For In3Ni2 (P-3m1), I want the strain along [11-20] under uniaxial stress that puts the density at 8.36 g/cm³, within 0.01 g/cm³. The runs use MACE-MPA-0 in MACE 0.3.16. The available settings are -1.6, -0.8, 0, +0.8 and +1.6 %, and I have no runs between them.

My first run is at -1.6 % and yields 8.45 g/cm³. So far the result is too high, and stretching a crystal usually lowers its density. I therefore tried -0.8 % next and got 8.43 g/cm³. A straight line through the last two runs reaches the target at about +2.00 %. The nearest available setting is +1.6 %, which gives 8.33 g/cm³. From a straight line through the last two points, the target should lie at about +0.88 %. The closest setting I can use is +0.8 %, and it gives 8.37 g/cm³. That is close enough to the target of 8.36 g/cm³, and the search ends here.